Among 14 crystals that contain nitrogen, we want the one whose longitudinal speed of sound lies within 0.100 km/s of 5.527 km/s. We calculate the longitudinal speed of sound for one candidate at a time with PET-OMat-S, using UPET 0.3.1.

Each candidate's mean atomic mass is known beforehand and appears in the table below.

| candidate | structure | mean atomic mass (u) |
|---|---|---|
| TiNbVN3 | P3m1 | 39 |
| Hf3W3CN5 | P3m1 | 97 |
| Al3Ga2In3PN7 | Cm | 43 |
| Al4As2PN | Cm | 38 |
| GaB2PN2 | P3m1 | 25 |
| HfW5N6 | C2/m | 98 |
| Sc3Ga2N5 | Immm | 34 |
| YSc3GaN5 | Cm | 36 |
| Zr2HfCN2 | C2/m | 67 |
| Ga2In2As3N | Pm | 76 |
| ScTi2N | P6_3/mmc | 39 |
| Y2ScInN4 | C2/m | 49 |
| Ta4VN5 | P-6m2 | 84 |
| Hf3C2N | I4/mmm | 96 |

Among crystals that contain nitrogen, a higher mean atomic mass has mostly gone with a lower longitudinal speed of sound in earlier results, and this guides which candidate to try next.

Run 1: Ta4VN5, giving 6.792 km/s. That is above the target, so the next candidate should have a higher mean atomic mass: HfW5N6, whose mean atomic mass is 98 u. It gives 5.216 km/s. The last two results, joined by a straight line, indicate a mean atomic mass of about 95 u. The next candidate is therefore Hf3C2N, whose mean atomic mass of 96 u is closest, and the calculation gives 6.116 km/s. Since the value is too high, the next choice is Hf3W3CN5, whose mean atomic mass of 97 u is higher. It yields 5.555 km/s. This crystal falls within the tolerance of the target, so the search ends with it.